The question was at which biaxial strain in the (001) plane the maximum zone-centre phonon frequency without LO shift of InN (rock salt) comes to 334.2 cm⁻¹, within 4.0 cm⁻¹. We answered it with PBEsol calculations in GPAW 26.7.0. Only the settings -2.25, -1.5, -0.75 and 0 % can be computed.

The first run, at -0.75 %, gave 304.9 cm⁻¹.

The result fell short of the target. A second run at -1.5 % was needed to see which way to move, and it gave 331.8 cm⁻¹. This meets the tolerance. In total, the search required two runs.